### Which of the films that contain aluminium meets a target ionisation energy?

From a pool of 10 films that contain aluminium, one candidate at a time is calculated with PBE+D3(BJ) in Quantum ESPRESSO, with the goal of finding an ionisation energy of 5.586 eV to within 0.040 eV. Prior to these calculations, all structures were relaxed using PBEsol.

For each candidate, the band gap is already available from earlier calculations and is reported below.

```json
[
  {"candidate": "GaAlSb2(11-20)", "crystal structure": "P3m1", "film": "8.7 Å", "band gap (eV)": 1.0},
  {"candidate": "AlCuTe2(110)", "crystal structure": "I-42d", "film": "8.5 Å", "band gap (eV)": 0.8},
  {"candidate": "Al3AsP2(100)", "crystal structure": "Imm2", "film": "7.8 Å", "band gap (eV)": 1.3},
  {"candidate": "AlInP2(11-20)", "crystal structure": "R3m", "film": "8.0 Å", "band gap (eV)": 1.5},
  {"candidate": "LaAlO3(11-20)", "crystal structure": "R-3c", "film": "10.7 Å", "band gap (eV)": 3.8},
  {"candidate": "AlCuSe2(110)", "crystal structure": "I-42d", "film": "7.9 Å", "band gap (eV)": 1.4},
  {"candidate": "AlGaSbAs(11-20)", "crystal structure": "R3m", "film": "8.3 Å", "band gap (eV)": 0.8},
  {"candidate": "InAlN2(11-20)", "crystal structure": "P3m1", "film": "8.3 Å", "band gap (eV)": 1.0},
  {"candidate": "Al4C3(11-20)", "crystal structure": "R-3m", "film": "8.3 Å", "band gap (eV)": 1.0},
  {"candidate": "Al2AsP(11-20)", "crystal structure": "R3m", "film": "3.9 Å", "band gap (eV)": 2.1}
]
```

Earlier results for films that contain aluminium indicate that those with a larger band gap mostly also have a higher ionisation energy, and this trend guides the choice of candidates.

Al4C3(11-20) is calculated first and gives 4.766 eV.

The result is below the target, so Al2AsP(11-20), with a larger band gap of 2.1 eV, is calculated next and gives 5.824 eV.

With the value too high, a smaller band gap is sought, and AlInP2(11-20) (1.5 eV) is selected. It returns 5.543 eV.

On the basis of the results obtained and the rule guiding the search, the sought crystal is expected to have a band gap between 1.5 eV and 2.1 eV. None of the remaining untested candidates falls within this interval, and the search therefore ends without a match after three runs. The closest result was obtained for AlInP2(11-20), at 5.543 eV.